Identification of a crystal with a given band gap among crystals of space group C2/c

One of 12 crystals of space group C2/c is to be identified whose band gap comes to 2.178 eV, within 0.200 eV. The candidates are calculated in turn with PBE in CP2K 2026.2. The structures used here are those obtained earlier by relaxation with PBEsol.

For all candidates the mean atomic mass is available in advance. It is listed below.

```
candidate	mean atomic mass (u)
Ca2TeO5	35.97
RbLiF2	32.60
Pb2TeS5	87.79
Rb2KF3	44.50
SrAl4O7	25.63
Cd2As3I	96.08
RbSbO2	59.81
Sr2TeO5	47.85
TaAlO4	45.32
SrSe2C2N2	42.51
ScTaO4	48.32
Ba2TeO5	60.28
```

Within crystals of space group C2/c, those with a higher mean atomic mass have in earlier results mostly shown a smaller band gap. The next candidate is chosen with this in mind. For TaAlO4, the first candidate, the calculation gives 3.340 eV. The result exceeds the target. The next candidate is therefore RbSbO2, whose mean atomic mass is higher at 59.81 u. Its result is 2.171 eV. The crystal sought has thereby been found, after two runs in total.